## Crystals of two elements screened for a target band gap

There are 8 crystals of two elements to choose from. We look for one with a band gap of 4.69 eV, within 0.20 eV. The band gap is calculated with r2SCAN in Quantum ESPRESSO, one candidate at a time. The structures used here come from an earlier relaxation with PBEsol.

We already have the mean atomic mass of each candidate. The table shows these values.

| candidate | mean atomic mass (u) |
|---|---|
| KBr (CsCl type) | 60 |
| TiZn (CsCl type) | 57 |
| CoPd (P4/mmm) | 83 |
| TiO2 (C2/m) | 27 |
| Si3N4 (I-43d) | 20 |
| NiCu (CsCl type) | 61 |
| TiAl (P4/mmm) | 37 |
| BP (zinc blende) | 21 |

For crystals of two elements, earlier results link two properties. A higher mean atomic mass mostly comes with a smaller band gap. We pick candidates with this in mind. We start with TiAl. The result is 0.00 eV. This is too low. So we pick a crystal with a lower mean atomic mass: Si3N4, with 20 u. It gives 4.77 eV. The value agrees with 4.69 eV within the tolerance. So this crystal is the one we wanted.